**Search for a target band gap among films with (100) faces that contain oxygen**

Which of 10 films with (100) faces that contain oxygen has a band gap of 3.77 eV, within 0.08 eV? The band gap is calculated with HSE06 in the unnamed plane-wave code, one candidate at a time. Earlier calculations give the mean nearest-neighbour distance for every candidate, as listed below.

```
candidate          crystal structure    film  mean nearest-neighbour distance (Å)
SrO2(100)                       Cmcm  10.3 Å                                 1.80
Bi2SO2(100)                     Pnnm   5.7 Å                                 2.26
Ba2Cu2O3(100)                   C2/m  19.4 Å                                 1.99
Pb3O4(100)                      Pbam  10.2 Å                                 2.20
ZnGeO3(100)                     Pnma   5.1 Å                                 1.85
Ba2ZrO4(100)                  I4/mmm   4.2 Å                                 2.18
LaZnPO(100)                   P4/nmm   8.0 Å                                 2.33
SiO2(100)                     rutile   8.4 Å                                 1.72
Sr2ZnCu2S2O2(100)             I4/mmm   6.0 Å                                 2.24
TeO2(100)                 P2_12_12_1   8.6 Å                                 1.86
```

Among films with (100) faces that contain oxygen, a larger mean nearest-neighbour distance has mostly gone with a smaller band gap in earlier results. The search uses this to pick the next candidate.

1. The search starts with Bi2SO2(100), which gives 2.03 eV.
2. Since the value is below the target, Ba2Cu2O3(100) is chosen for its smaller mean nearest-neighbour distance of 1.99 Å. Its result is 3.22 eV.
3. The last two results, joined by a straight line, point to a mean nearest-neighbour distance of about 1.87 Å. TeO2(100), at 1.86 Å, is the closest left and gives 3.76 eV.

The crystal matches the target of 3.77 eV. The search ends after three runs.